### Search over biaxial strain in the (110) plane for a target volume per atom of NbRh3 (Cu3Au type)

The question addressed is at which biaxial strain in the (110) plane the volume per atom of NbRh3 (Cu3Au type) reaches 13.9 Å³, within 0.1 Å³. This is answered by r2SCAN calculations in the unnamed plane-wave code. Only the settings -3, -1.5, 0, +1.5 and +3 % are available for the runs.

A first run was made at -1.5 %, giving 14.2 Å³. Because stretching a crystal usually gives it more volume, a value that is too high indicates on which side the next setting should lie. The run is therefore made with -3 %. It gives 13.9 Å³. The value is accepted, since it falls within the tolerance of the target. The search ends after two runs.